The goal is to find the share of Mo replaced by W at which the shear modulus for Mo (bcc) comes to 134 GPa, within 2 GPa. I ran SG4 calculations in VASP 6.6.1 at several settings. The calculations can only be done at 0, 25, 50, 75 and 100 %. Any answer has to come from that set.

Starting at 50 %, the result is 145 GPa. Too high. With only one point it isn't clear which way to move, so I tried 25 % next and got 134 GPa. Good enough, as it's inside the tolerance, and the search ends there.